Which of 10 crystals of two elements has an effective hole mass of 0.748 mₑ, within 0.020 mₑ? The effective hole mass is calculated for one candidate at a time, with LDA in Elk 10.4.9. Prior to these calculations, all structures were relaxed with PBEsol. The minimum direct gap of each candidate, known from earlier calculations, is listed in the following table.

```
candidate           minimum direct gap (eV)
GaP (zinc blende)                      1.67
CdS (wurtzite)                         0.94
SiC (zinc blende)                      4.51
CdS (zinc blende)                      0.86
CaF2 (fluorite)                        7.32
AlAs (zinc blende)                     1.77
Cu2O (Pn-3m)                           0.58
CdSe (wurtzite)                        0.38
AgCl (rock salt)                       2.96
BAs (zinc blende)                      3.25
```

For crystals of two elements, earlier results indicate that the minimum direct gap and the effective hole mass mostly rise together. Candidates were therefore chosen on this basis.

The search begins with GaP, which gives 0.197 mₑ. With the result too low, SiC (zinc blende) is taken next, as its minimum direct gap of 4.51 eV is larger. It gives 0.493 mₑ. A straight line through the last two results puts the target at a minimum direct gap of about 6.96 eV. Of the remaining candidates, CaF2 comes closest with 7.32 eV, and it gives 1.944 mₑ. The search was stopped after three runs. A minimum direct gap between 4.51 eV and 7.32 eV is expected for the wanted crystal, as inferred from the results collected and from the rule followed in the search. None of the candidates left untried lies in that interval. Of the crystals computed, SiC (zinc blende) came closest, with 0.493 mₑ.